Finding the thickness of a film with (111) faces that gives Fe3Pt (Cu3Au type) a set net spin moment per atom

The task: find the thickness of a film with (111) faces that gives Fe3Pt (Cu3Au type) a net spin moment per atom of 2.180 μB, within 0.004 μB. We calculate with WC in SIESTA. PBEsol provides the relaxed structures. The calculations here start from them. We restrict the search to the settings we can compute, which are 4.2, 6.4, 8.5 and 10.6 Å.

The first run, at 6.4 Å, gives 2.248 μB.

This is above the target. We do not yet know the direction, so a second run at 10.6 Å follows. It yields 2.173 μB.

The target falls between the runs at 6.4 Å and 10.6 Å. We test 8.5 Å in between. The result is 2.182 μB.

This lies within the tolerance of the target, so the search ends.

For reference, the table collects all runs in order.

```json
[
  {"thickness (Å)": 6.4, "net moment per atom (μB)": 2.248},
  {"thickness (Å)": 10.6, "net moment per atom (μB)": 2.173},
  {"thickness (Å)": 8.5, "net moment per atom (μB)": 2.182}
]
```